For HfPt2Se5S (single layer), we search for the strain along a shortest lattice vector under uniaxial stress that gives a band gap of 0.67 eV, within 0.01 eV. Each run uses PBE in VASP 6.6.1. The workflow accepts only -2, -1, 0, +1 and +2 % as settings, so the answer has to come from this list.

At 0 %, the first calculation yields 0.75 eV. The value is too high. With only one run we cannot tell the direction, so a second run at -1 % follows and gives 0.69 eV. The direction is right but the step falls short. A run at -2 % gives 0.63 eV. No setting reaches 0.67 eV within the tolerance. The target lies between the results for -2 % and -1 %, but neither comes close enough. The closest is -1 %, with 0.69 eV. A straight line between the two results reaches 0.67 eV at about -1.3 %.

For reference, the next table shows each run from this page in the order in which it was made.

| strain (%) | band gap (eV) |
|---|---|
| 0 | 0.75 |
| -1 | 0.69 |
| -2 | 0.63 |